For SnS2 (R-3m), the strain along [1-100] under uniaxial stress is changed until the transverse strain is -0.22 %, within 0.06 %. All runs are done with HSE06+D3 in VASP. Only the values -2.4, -1.2, +1.2 and +2.4 % can be sampled in the calculations.

At -1.2 %, the first run gives 0.28 %.

The value so far is too high. We know that a crystal that is stretched in one direction usually shrinks across it. The next run therefore used +2.4 %. It gave -0.55 %.

From a straight line through the last two points, the target lies at about +1.0 %. The run at +1.2 % gives -0.26 %.

This is within the tolerance of the target. The search ends here.